Finding the biaxial strain in the (001) plane that gives NiSi2 (fluorite) a chosen density

Using PBEsol in GPAW, I searched for the biaxial strain in the (001) plane at which NiSi2 (fluorite) has a density of 4.788 g/cm³, with a tolerance of 0.004 g/cm³. It should be said that runs could only be carried out at -1, 0, +1 and +2 %, and no intermediate settings were considered.

I started at 0 %, which gives 4.846 g/cm³. It is known that stretching a crystal usually lowers its density. As the result up to this point was too high, this pointed towards +2 %, which gave 4.789 g/cm³. This is within the tolerance, so the search ended here.